Searching crystals that contain cobalt for a target mean nearest-neighbour distance

The aim is to find, among 16 crystals that contain cobalt, a crystal with a mean nearest-neighbour distance of 2.360 Å, accepted within 0.010 Å. Each candidate is calculated separately with MACE-MPA-0, using MACE.

For all candidates, the mean atomic mass is available before the search begins. The values are as follows.

| candidate | mean atomic mass (u) |
|---|---|
| Ti2Co (antifluorite) | 51.56 |
| Fe4Co3Pd (Im-3m) | 63.32 |
| Co3InN (Pm-3m) | 61.13 |
| FeCo2Ni4Pt (P-4m2) | 75.45 |
| CoNi2Si4Ge2 (Imm2) | 48.21 |
| Co2NiIrSi8 (C2/m) | 49.45 |
| Fe3Co3Ni2Pd (P31m) | 63.13 |
| CoNi3 (Cu3Au type) | 58.75 |
| MnCoNiPd (Pmm2) | 69.75 |
| CoAg (P4/mmm) | 83.40 |
| AlCoPt (I4mm) | 93.67 |
| Sc3Co2Ge3 (Cmcm) | 58.83 |
| Fe3CoNi3 (Imm2) | 57.51 |
| CoAu2Sn (Heusler) | 142.90 |
| MnFe2Co (R-3m) | 56.39 |
| AlGaCoRu (P4mm) | 64.18 |

The choice of candidates is guided by earlier results for crystals that contain cobalt: there, a higher mean atomic mass mostly comes with a larger mean nearest-neighbour distance. The search begins with Fe4Co3Pd, which gives 2.519 Å. To bring the value down, the next candidate should have a lower mean atomic mass. The choice is CoNi2Si4Ge2, at 48.21 u, which gives 2.357 Å. The search is complete after two runs, because this crystal matches the target within the tolerance.